Finding the biaxial strain in the (001) plane that brings BAs (zinc blende) to a chosen mean nearest-neighbour distance

At which biaxial strain in the (001) plane does the mean nearest-neighbour distance of BAs (zinc blende) reach 2.1007 Å, within 0.0020 Å? Calculations with PBEsol in Quantum ESPRESSO answer this. Only the settings 0, +1, +2 and +3 % are available for calculation.

The search opens at 0 % with a result of 2.0700 Å.

The value so far is too low. Since stretching a crystal usually moves its atoms apart, the next run moves to +2 %, which gives 2.0905 Å.

Fitting a straight line to the last two runs, we expect the target at about +3.0 %. The run at +3 %, the nearest setting, returns 2.1009 Å.

That meets the target of 2.1007 Å within the tolerance, so no further runs are needed.